The aim is to identify which of 11 crystals of space group C2/m has a volume per atom of 16.0 Å³ within 0.4 Å³. Candidates are calculated one after another with PBE in VASP 6.6.1.

The following table gives the known mean atomic mass of every candidate.

| candidate | mean atomic mass (u) |
|---|---|
| WSi2 | 80 |
| Zr2NbTe4 | 112 |
| SrO | 52 |
| CdS2 | 59 |
| Al3BN2 | 20 |
| MgGe2 | 57 |
| In2C | 81 |
| CuSb2 | 102 |
| MgZn4O | 50 |
| Be3CdS2 | 34 |
| MgScC2N2 | 20 |

The choice of candidates is guided by earlier results for crystals of space group C2/m, in which a higher mean atomic mass mostly goes with a larger volume per atom. As the first candidate, Zr2NbTe4 is calculated, and its volume per atom comes out as 26.4 Å³. The last result exceeds the target. A candidate with a lower mean atomic mass is therefore calculated: MgZn4O (50 u), which yields 19.7 Å³. A lower mean atomic mass is sought in the next candidate because the last result lies above the target. This leads to Al3BN2, with 20 u, which gives 13.7 Å³. Drawing a straight line through the last two points, the target should sit near a mean atomic mass of 32 u. Be3CdS2 is nearest among those left, with 34 u, and comes out at 15.9 Å³. The search ends here, since this crystal reaches the target of 16.0 Å³ within the tolerance after four runs.